The question is what thickness of a film with (11-20) faces brings the density of states near the Fermi level of Ta2SeC (P-6m2) to 0.416 states/eV per atom, give or take 0.010 states/eV per atom. It is settled by PBE calculations in GPAW. Calculations are limited to 4.8, 6.4, 7.9 and 9.5 Å.

The first run, at 7.9 Å, gives 0.457 states/eV per atom. Too high. The direction is not yet known, so a second run is made at 6.4 Å. It gives 0.505 states/eV per atom. That moved away from the target, so the search turns back to 9.5 Å. It gives 0.421 states/eV per atom. That is within the tolerance, so the search ends here.